# Tuning the band gap of SrZr2PbO6 (I-42m) by strain along [100] under uniaxial stress

I want the strain along [100] under uniaxial stress at which the band gap of SrZr2PbO6 (I-42m) reaches 3.323 eV, within 0.005 eV. I calculate it with PBEsol in Quantum ESPRESSO 7.5. Only 0, +1, +2 and +3 % can be computed, so I stay with those.

First run, at +3 %: 3.248 eV.

Since the first run sat at an extreme setting and gave too low a value, only one direction is left to search. The next run used +2 %. It gave 3.288 eV.

A linear estimate gives about +1.1 %. I take +1 %, the nearest setting, and get 3.323 eV.

That is within the tolerance, so I stop here.